**TiTaSi2 (P-6m2): solving for the biaxial strain in the (010) plane at a wanted mean nearest-neighbour distance**

For TiTaSi2 (P-6m2), I searched for the biaxial strain in the (010) plane that gives a mean nearest-neighbour distance of 2.6187 Å within 0.0020 Å, using PET-OMAD-S in UPET. Only -3.6, -2.4, -1.2 and 0 % can be run, and nothing in between.

Starting at 0 % gives 2.6490 Å. The value so far is too high. Since stretching a crystal usually moves its atoms apart, the next setting to try is -2.4 %, which gives 2.6195 Å. This meets the target within the tolerance. Total: two runs.